**Effect of biaxial strain in the (0001) plane on the density of SnS2 (CdI2 type)**

Target: a density of 4.54 g/cm³ for SnS2 (CdI2 type), within 0.01 g/cm³. Setting varied: biaxial strain in the (0001) plane. Method: PBE+D3(BJ) in VASP. Values are available at -2, -1, 0, +1 and +2 %. Other settings have no entries.

At 0 %, the first run gives 4.49 g/cm³. So far the result is too low. We know that stretching a crystal usually lowers its density. This points to −1 %, which gives 4.55 g/cm³. This is within the tolerance. The search ends here. An interpolation between the runs gives exactly 4.54 g/cm³ at about −0.83 %.